The aim was a strain normal to the plane of −1.99 % for Al2FeF9 (P-3m1), within 0.20 %, by adjusting the biaxial strain in the (0001) plane. All runs were PBE calculations in GPAW. The calculations can only be run at -2, -1, +1 and +2 %.

A first calculation at −1 % came out at 1.07 %.

So far the value had come out too high. As a crystal that is stretched in a plane usually gets thinner across it, the sensible next step was +2 %, and that run gave −2.10 %.

That falls within the tolerance, so no further runs were needed.